**Selecting one of the crystals that contain hafnium by its bulk modulus**

We search 13 crystals that contain hafnium for a bulk modulus of 226.4 GPa within 6.0 GPa. The bulk modulus of each candidate is calculated separately with PET-OMAD-S in UPET.

For each candidate, the formation energy has been calculated before. These values are summarised in the table that follows.

```
candidate	structure	formation energy (eV/atom)
HfWS4	Cmmm	-0.91
ZrHf3	Imm2	0.00
ZrHfN2	P-6m2	-1.93
Mg4HfN4	P-43m	-0.84
Hf3Ti4N7	C2/m	-1.93
Hf3CN2	P6_322	-1.56
ZrHf2CN2	P3m1	-1.69
Zr2HfWC4	Cm	-0.76
Hf3Si3N8	P31c	-1.31
Hf2Cu	I4/mmm	-0.16
HfTa2Nb2N5	I4/mmm	-1.32
Hf2Ru3MoSi3	Amm2	-0.79
ZrHf2C3	P-3m1	-0.98
```

For crystals that contain hafnium, earlier results link the formation energy to the bulk modulus. Those with a higher formation energy mostly have a lower bulk modulus. The search makes use of this trend. Candidate 1 is ZrHfN2. Its bulk modulus is 235.9 GPa. The result is above the target. A higher formation energy is chosen next: ZrHf2CN2, with −1.69 eV/atom, which gives 239.3 GPa. The rule of thumb fails for ZrHf2CN2, whose result moved away from the target. The formation energy does not account for everything. Since the value is too high, Hf3CN2 is taken next for its higher formation energy of −1.56 eV/atom. The result is 227.9 GPa. This value is within the tolerance. The search ends with this crystal, after three runs.